Finding the biaxial strain in the (10-10) plane that sets the density of SiGe13 (R3m)

This search looks for the biaxial strain in the (10-10) plane at which the density of SiGe13 (R3m) comes to 5.25 g/cm³, within 0.02 g/cm³. Each run uses Tersoff in LAMMPS. Only the values -3, -1.5, 0, +1.5 and +3 % can be sampled in the calculations.

A first run at 0 % yields 5.14 g/cm³.
The value is too low at this point. We moved to -1.5 %, since stretching a crystal usually lowers its density. The new value is 5.26 g/cm³.
The result is within the tolerance, so the search stops. In total we made two runs.
Interpolation between the runs gives about -1.38 % for a value of exactly 5.25 g/cm³.